Which of 17 crystals that contain phosphorus has a density of 2.969 g/cm³, within 0.200 g/cm³? The density is calculated for one candidate at a time with PBE in the unnamed code. The following table gives the known mean atomic mass of each candidate.

| candidate | mean atomic mass (u) |
|---|---|
| HgPI3 (cubic perovskite) | 122.5 |
| P2C (P4_2/mmc) | 24.7 |
| BP (R-3m) | 20.9 |
| Sc3B2P (P4/mmm) | 31.2 |
| Li2P (I4/mmm) | 15.0 |
| AlP3 (R-3c) | 30.0 |
| AlIn2As2P (I4/mmm) | 72.9 |
| GaP3 (Cu3Au type) | 40.7 |
| Si2P (P4/mmm) | 29.0 |
| Ga3InP4 (Pm-3m) | 56.0 |
| Al3Ga2P5 (I-4m2) | 37.5 |
| GaP2 (F-43m) | 43.9 |
| AlP5 (P-62m) | 30.3 |
| Sn5P2S2 (P6/mmm) | 80.0 |
| MgBPS4 (F-43m) | 27.8 |
| AsP2 (Pnnm) | 45.6 |
| Rb3Sb2P3 (Pm-3m) | 74.1 |

Among crystals that contain phosphorus, a higher mean atomic mass has mostly gone with a higher density in earlier results. The search uses this to choose among the candidates.

For GaP3, the first candidate, the calculation yields 4.238 g/cm³.

Since the value is too high, the next candidate should have a lower mean atomic mass. For Li2P (15.0 u), the result is 1.499 g/cm³.

The last two results define a straight line. It reaches the target at a mean atomic mass of roughly 28.8 u, so Si2P, at 29.0 u, is next. Its value is 2.929 g/cm³.

This lies within the tolerance. This crystal is the one that was sought.